**Setting the volume per atom of Si5Sn2C (Cmm2) by varying the pressure**

For Si5Sn2C (Cmm2), we look for the pressure that brings the volume per atom to 20.00 Å³, within 0.04 Å³. The runs are done with PBEsol in GPAW. Runs can only be done at 0, 1, 2, 3 and 4 GPa. Nothing in between is available.

At 0 GPa, the first calculation yields 20.22 Å³. So far the result is too high. It is known that pressure lowers the volume per atom. This points to 1 GPa as the next setting, and it gives 19.99 Å³. This meets the tolerance, which ends the search after two runs.